### Finding the biaxial strain in the (0001) plane that gives Ni4Pt (R-3m) a chosen density

The task is to find the biaxial strain in the (0001) plane at which the density of Ni4Pt (R-3m) reaches 11.688 g/cm³, within 0.030 g/cm³. We answer this with PET-OMat-S calculations in UPET 0.3.1. In this workflow the setting can take the values -2, -1, 0, +1 and +2 % and nothing in between.

A first run at 0 % yields 11.858 g/cm³. So far the result is too high, and stretching a crystal usually lowers its density. The search therefore moves to +1 %, on the side that corrects this, and obtains 11.704 g/cm³. Since this is close enough to 11.688 g/cm³, within the tolerance, no further runs are needed. The search took two runs in total.